Here the question is which of 12 crystals of four elements gives a formation energy of -0.35 eV/atom. A deviation of 0.04 eV/atom is allowed. The formation energy is calculated candidate by candidate, using r2SCAN in VASP 6.6.1.

For each candidate, the volume per atom has already been calculated. The values are collected below.

| candidate | volume per atom (Å³) |
|---|---|
| In4SbPN2 (Cm) | 22.2 |
| CdAg2SnSe4 (Ama2) | 28.3 |
| TiVW2C2 (Pm) | 12.1 |
| Hf2WMoN4 (C2/m) | 10.9 |
| HfGe3Sn2S9 (Cmmm) | 25.2 |
| K2IBrO6 (R3m) | 17.3 |
| SnPb2Te2Se (P-3m1) | 32.2 |
| Sn2Pb3Se2S3 (C2/m) | 27.0 |
| GeSnSb4Se8 (P2/m) | 26.3 |
| Al2BAsP2 (I-4m2) | 18.1 |
| MgHfInC (P-6m2) | 17.9 |
| GaCuSiO4 (C2/m) | 10.2 |

Earlier results cover crystals of four elements. In them, the formation energy is mostly higher where the volume per atom is larger. This helps decide which candidate to try.

Start with MgHfInC. The calculation gives -0.42 eV/atom. Too low. The next candidate needs a larger volume per atom. That is Al2BAsP2, at 18.1 Å³. Its result is -0.35 eV/atom. This crystal meets the target of -0.35 eV/atom. The search is complete.